# Screening crystals of space group Pm-3n by elastic constant C44

Which of these 8 crystals of space group Pm-3n reaches an elastic constant C44 of 82 GPa? A miss of up to 2 GPa is allowed. We compute the elastic constant C44 of one candidate after another, using MACE-MPA-0 in MACE 0.3.16. The table shows the formation energy for every candidate, taken from earlier calculations.

| candidate | formation energy (eV/atom) |
|---|---|
| Nb3Pt | -0.4307 |
| MnW3 | 0.1016 |
| Ta3Pd | -0.1553 |
| TiMo3 | 0.0335 |
| PtW3 | -0.0461 |
| Mn3Si | -0.3138 |
| TaNb3 | 0.0238 |
| Mo3Ge | -0.1562 |

For crystals of space group Pm-3n, earlier results link formation energy and elastic constant C44. Where the formation energy is higher, the elastic constant C44 is mostly lower. That steers the search. The first candidate is Ta3Pd. Its elastic constant C44 comes out at 56 GPa. That is too low. So we pick a crystal with a lower formation energy: Mn3Si, whose formation energy is -0.3138 eV/atom. It gives 90 GPa. This is above the target. Next comes Mo3Ge, whose formation energy is higher: -0.1562 eV/atom. It gives 82 GPa. This is the crystal we were looking for.